For CdSe (wurtzite) we search for the share of Cd replaced by Zn that gives a volume per atom of 26.786 Å³ within 0.300 Å³. Each run is a PBEsol calculation in VASP 6.6.1. Calculations can be done at 0, 25, 50, 75 and 100 %, and at no other setting.

The first run, at 50 %, gives 25.212 Å³.

Below target. To learn which way the value moves, we run at 25 % as well and obtain 26.701 Å³.

That is within the tolerance, so the search ends here.